A search among crystals that contain arsenic for a chosen minimum direct gap

Among 8 crystals that contain arsenic, a crystal with a minimum direct gap of 2.946 eV, within 0.080 eV, was sought. Candidates were calculated one after another with PBEsol in SIESTA.

The formation energy of each candidate was already known from earlier calculations and is listed below.

<table>
<tr><th>candidate</th><th>formation energy (eV/atom)</th></tr>
<tr><td>AlGa2As2P (Imm2)</td><td>-0.3940</td></tr>
<tr><td>K2Ca2SbAs (P4mm)</td><td>-0.8775</td></tr>
<tr><td>Al3CuAs2Se2 (P-4m2)</td><td>-0.4946</td></tr>
<tr><td>K4AgAuSbAs (Cm)</td><td>-0.4641</td></tr>
<tr><td>Cs3As2Cl9 (P-3m1)</td><td>-1.6626</td></tr>
<tr><td>GaInAsP (Pmm2)</td><td>-0.2535</td></tr>
<tr><td>Ga2In2AsP3 (R3m)</td><td>-0.2381</td></tr>
<tr><td>LaAs3O9 (C222_1)</td><td>-1.4786</td></tr>
</table>

In selecting candidates, I relied on the trend found earlier for crystals that contain arsenic: those with a higher formation energy mostly showed a smaller minimum direct gap.

First, AlGa2As2P was calculated, with a result of 1.279 eV. The result was too low. A candidate with a lower formation energy was therefore chosen, LaAs3O9 at -1.4786 eV/atom, and it gave 2.920 eV. This was the crystal that had been sought, and the search ended there.